# Biaxial strain in the (0001) plane needed for ZrSiC2 (P6_3mc) to reach a target effective hole mass

The task was to find the biaxial strain in the (0001) plane at which the effective hole mass of ZrSiC2 (P6_3mc) reached 0.63 mₑ, within 0.01 mₑ. This was determined with PBEsol calculations in VASP. The available runs covered -3, -2, -1 and 0 %, and nothing in between or beyond.

At 0 %, the initial run yielded 0.68 mₑ. The search started from an end setting, where the value was found to be too high. This left settings on one side only. −2 % followed and yielded 0.60 mₑ. A linear estimate from the last two results put the target at about −1.2 %. The run was made at −1 %, the closest setting, and gave 0.63 mₑ. That value lay within the tolerance, and the search was closed.